## Which of the crystals of space group R3m has the wanted minimum direct gap

This entry searches 14 crystals of space group R3m for one with a minimum direct gap of 0.645 eV, within 0.090 eV. Candidates are calculated one by one with PBEsol in FLEUR. Relaxation of the structures was done earlier, with PBE.

The table lists the mean atomic mass of all candidates, known beforehand.

```
candidate	mean atomic mass (u)
GeTe	100.1
AlGaSbP	62.4
ScGa2InN4	44.4
CsScPBr	72.2
SiSnC2	42.7
TiSnPb2O6	67.7
NaNbO3	32.8
Mg4CdTe5	84.8
MgHgS2	72.3
Zn2TeSe	84.3
GaAlP2	39.7
Cd5SeS4	76.9
Zn2TeS	72.6
Y3Sc3InN7	43.9
```

For crystals of space group R3m, earlier results indicate that the minimum direct gap is mostly smaller where the mean atomic mass is higher. The search uses this to decide which candidate to try.

1. SiSnC2 is calculated first. It gives 2.103 eV.
2. Too high. Next is a crystal with a higher mean atomic mass, Zn2TeS at 72.6 u. Result: 0.203 eV.
3. The last two results, joined by a straight line, point to a mean atomic mass of about 65.6 u. TiSnPb2O6, at 67.7 u, is the closest left. It gives 2.524 eV.
4. A straight line through the last two points meets the target near a mean atomic mass of 71.7 u. Among those left, CsScPBr is nearest with 72.2 u. Its result is 1.783 eV.
5. The result is above the target. MgHgS2 has a higher mean atomic mass (72.3 u) and is tried next. It gives 0.624 eV.

This crystal meets the target. Done.